Searching crystals of space group Pm-3m that contain oxygen for a chosen density of states near the Fermi level

This search goes through 9 crystals of space group Pm-3m that contain oxygen, calculating one density of states near the Fermi level at a time with PBEsol in CP2K, until one comes within 0.02 states/eV per atom of 0.63 states/eV per atom.

For each candidate we already have the volume per atom from previous calculations:

\begin{tabular}{lr}
\hline
candidate & volume per atom (Å³) \\
\hline
Sr3GaO & 26.7 \\
Ba3GaO & 32.0 \\
Y3MgO & 22.0 \\
Sr3ZnO & 27.3 \\
Ba3ZnO & 32.5 \\
TaO & 12.2 \\
Sr3InO & 27.9 \\
VO & 9.7 \\
Ca3GaO & 21.7 \\
\hline
\end{tabular}

We can narrow the search with a trend seen in earlier results for crystals of space group Pm-3m that contain oxygen: those with a larger volume per atom mostly also have a higher density of states near the Fermi level.

1. The search starts with VO, which gives 0.59 states/eV per atom.
2. That is too low. Moving to a larger volume per atom, we take TaO, whose volume per atom is 12.2 Å³. Its result is 0.29 states/eV per atom.
3. Here the rule of thumb fails: the result for TaO lies further from the target. Other things besides the volume per atom matter, and we go on. Since the result is below the target, we look for a larger volume per atom. Y3MgO, at 22.0 Å³, gives 0.62 states/eV per atom.

Since this is close enough to 0.63 states/eV per atom, we have found the crystal and stop here after three runs.